This search looks for the biaxial strain in the (100) plane that brings the mean nearest-neighbour distance of Ta3NbO10 (Pm) to 1.9427 Å, within 0.0020 Å, using PBEsol in VASP 6.6.1. Possible settings: 0, +1.5, +3 and +4.5 % only.

Run one is at 0 % and gives 1.9300 Å. Current result too low, and stretching a crystal usually moves its atoms apart, so the search moves to +1.5 %. Result: 1.9429 Å.

This is within the tolerance, so the search ends. Interpolated between runs, the point of exactly 1.9427 Å lies near +1.48 %.